Here is how I found the pressure at which Sr6TeCN2 (P4/mmm) has a volume per atom of 23.551 Å³, to within 0.200 Å³. All runs were done with MACE-MPA-0 in MACE. Bear in mind that the calculations can be set up at 0, 2, 4 and 6 GPa and at no other settings.

To begin with I tried 0 GPa, which gave 26.594 Å³. Since the value was too high and pressure lowers the volume per atom, the sensible next step was 2 GPa. It gave 25.362 Å³. On a straight line through the previous two points the target falls at about 4.9 GPa. Taking the nearest setting, 4 GPa, gave 24.341 Å³. A straight line through the last two runs reaches the target at about 5.5 GPa, and the nearest setting available is 6 GPa, which gave 23.494 Å³. Since this lies within the tolerance, the search was complete after four runs.